### Selecting from molybdenum-doped crystals that contain nitrogen by change in volume per atom

This section identifies which of 15 molybdenum-doped crystals that contain nitrogen has a change in volume per atom of -0.79 %, within 0.08 %. We calculated candidates one by one with MACE-MPA-0 in MACE 0.3.16.

Earlier calculations give the distance to the site's neighbours of every candidate. These values are listed below.

| candidate | crystal structure | defect | mean distance to neighbours (Å) |
|---|---|---|---|
| V2N3 | P-3m1 | Mo-doped, cell of 35 atoms | 2.07 |
| ZrHf2CN2 | P3m1 | Mo-doped, cell of 24 atoms | 2.29 |
| Zr4Ta3VC4N4 | P3m1 | Mo-doped, cell of 32 atoms | 2.21 |
| TiWN | P3m1 | Mo-doped, cell of 27 atoms | 2.15 |
| Zr2HfCrN4 | R3m | Mo-doped, cell of 32 atoms | 2.21 |
| Ti5CN4 | I4/m | Mo-doped, cell of 30 atoms | 2.16 |
| HfTi3CN3 | R3m | Mo-doped, +4.5% biaxial strain in the (0001) plane, cell of 32 atoms | 2.24 |
| TaNbN2 | Cmc2_1 | Mo-doped, cell of 32 atoms | 2.24 |
| HfTi2CN2 | P-3m1 | Mo-doped, cell of 24 atoms | 2.21 |
| Zr5C3N2 | R-3m | Mo-doped, cell of 30 atoms | 2.30 |
| Mg2TaN3 | C2/m | Mo-doped, cell of 36 atoms | 2.13 |
| Zr3TiN4 | Pm-3m | Mo-doped, cell of 32 atoms | 2.33 |
| HfNbCN | R3m | Mo-doped, cell of 28 atoms | 2.26 |
| Zr2TiN3 | P-3m1 | Mo-doped, cell of 24 atoms | 2.24 |
| ZrN | rock salt | Mo-doped, cell of 32 atoms | 2.30 |

The choice of candidates followed a trend from earlier results for molybdenum-doped crystals that contain nitrogen. In these, the change in volume per atom mostly falls as the distance to the site's neighbours rises.

Mo-doped HfTi3CN3 was calculated first. It gives -0.09 %. To lower the result, we chose Mo-doped ZrN, whose distance to the site's neighbours is larger (2.30 Å). This gives -0.82 %. The result is within the tolerance, so the search ends with this crystal after two runs.